The task was to find the biaxial strain in the (110) plane that brought the mean nearest-neighbour distance of AlP (zinc blende) to 2.371 Å, within 0.001 Å. Calculations were done with PBE in VASP. Only the settings -0.8, 0, +0.8 and +1.6 % were accessible to the calculations.

The search began at +1.6 %, with a result of 2.393 Å.
The value was too high. Since stretching a crystal usually moves its atoms apart, the next run used +0.8 %, which gave 2.389 Å.
The direction was right but the step too small, so we tried 0 %. This gave 2.384 Å.
The change was in the right direction but too small, so we went on to -0.8 %, which gave 2.371 Å.
That result lay close enough to the target of 2.371 Å, so no further runs were made.

For reference, the table gives every run in the order it was made.

```
strain (%),mean nearest-neighbour distance (Å)
1.6,2.393
0.8,2.389
0,2.384
-0.8,2.371
```